Pressure as a control parameter for the mean nearest-neighbour distance of Sr2ZrTiO6 (P4/mmm)

Calculations with PET-MAD-S 1.6 in UPET 0.3.1 are used to locate the pressure at which Sr2ZrTiO6 (P4/mmm) has a mean nearest-neighbour distance of 2.117 Å, within 0.001 Å. Calculations are available only at 0, 2, 4 and 6 GPa.

At 0 GPa, the starting point, the value is 2.139 Å. So far the value is too high. It is known that pressure usually brings the atoms closer together. The next run accordingly used 2 GPa and obtained 2.131 Å.

From a linear estimate through the last two points, the target lies at about 5.5 GPa. The next run therefore uses 6 GPa and gives 2.117 Å. This meets the target 2.117 Å within the tolerance, and no further run is needed.